Adjusting the biaxial strain in the (11-20) plane to set the mean nearest-neighbour distance of ScCo3B2 (P6/mmm)

In this section, the biaxial strain in the (11-20) plane was sought at which the mean nearest-neighbour distance of ScCo3B2 (P6/mmm) reached 2.163 Å to within 0.002 Å. The runs were made with PBE in VASP 6.6.1. Only the settings -1.5, -0.75, 0, +0.75 and +1.5 % were open to calculation.

The first run, at 0 %, gave 2.176 Å. The current result was too high. As stretching a crystal usually moves its atoms apart, the setting was moved to -0.75 %, where the value came out at 2.163 Å. This lay within the tolerance of the target, and the search ended there after two runs.